The task is to find the pressure at which ZrTiSi2 (Pmm2) has a mean nearest-neighbour distance of 2.7060 Å, within 0.0030 Å, using PBE in VASP. Calculations are available only at the following settings: 0, 5, 10 and 15 GPa.

At 15 GPa, the first run yields 2.6511 Å. The value so far is too low. Since pressure usually brings the atoms closer together, the next run uses 5 GPa, which gives 2.6887 Å.

By a linear estimate, the target lies at about 0.4 GPa. The next run uses the nearest available setting, 0 GPa, and gives 2.7073 Å. With this value inside the tolerance, the search is complete after three runs.